A target maximum gap near the Fermi level among point defects in crystals that contain tin

The aim is a maximum gap near the Fermi level of 1.22 eV, within 0.10 eV, among 14 point defects in crystals that contain tin. Each candidate gets its own r2SCAN calculation in the unnamed plane-wave code. Earlier calculations already give the distance to the site's neighbours of every candidate, listed below.

```
candidate,crystal structure,defect,mean distance to neighbours (Å)
MgGeSnO5,Amm2,"F-doped, cell of 48 atoms",2.17
Ti3SnO8,Immm,12.5% N,2.06
Si4SnC5,I-4m2,"In-doped, cell of 50 atoms",2.17
CdSiSnO5,C2/c,"Al-doped, cell of 32 atoms",1.76
ScAuSn,half-Heusler,25% Y,2.89
Si4GeSnC4,I-4,"Pb-doped, cell of 40 atoms",2.43
BaAu2SnS4,C222_1,"In-doped, cell of 32 atoms",2.49
SiGe4SnN8,I-4,"In-doped, cell of 28 atoms",2.10
GeSn4Te5,I4,"Pb-doped, cell of 40 atoms",3.19
SiGeSnN4,P2_1/m,16.7% B,1.61
Cu2ZnSnS4,Pmn2_1,"Cl-doped, cell of 32 atoms",2.60
Si12Ge3Sn,Cm,"P-doped, cell of 48 atoms",2.35
MgSnO3,R-3,25% Al,1.94
Mg2SiSnO6,R3,"Al-doped, cell of 40 atoms",1.92
```

Earlier results for point defects in crystals that contain tin show that those with a larger distance to the site's neighbours mostly have a smaller maximum gap near the Fermi level. This guides the choice among the candidates.

1. Starting with Cl-doped Cu2ZnSnS4, the result is 0.69 eV.
2. With the value too low, P-doped Si12Ge3Sn comes next for its smaller distance to the site's neighbours of 2.35 Å, and it gives 0.36 eV.
3. Moving on, since the result for P-doped Si12Ge3Sn went away from the target and does not fit the tendency. The distance to the site's neighbours does not settle everything. With the value too low, In-doped SiGe4SnN8 comes next for its smaller distance to the site's neighbours of 2.10 Å, and it gives 1.27 eV.

Close enough to 1.22 eV. This crystal is the one, found after three runs.